**Step by step: choosing the biaxial strain in the (001) plane for a wanted maximum atomic spin moment in LaCo2As2 (I4/mmm)**

In this example we wanted to know at which biaxial strain in the (001) plane the maximum atomic spin moment of LaCo2As2 (I4/mmm) reached 0.833 μB, within 0.007 μB. We answered this with LDA calculations in CP2K 2026.2. We could only run calculations at -1.5, 0, +1.5 and +3 %, so we limited the search to these settings.

We began with a run at 0 %, which gave 0.798 μB. Too low. One run did not tell us the direction, so we made a second one at +1.5 % and got 0.834 μB. That was close enough, and the search ended here. If we interpolated between our runs, exactly 0.833 μB would come at about +1.46 %.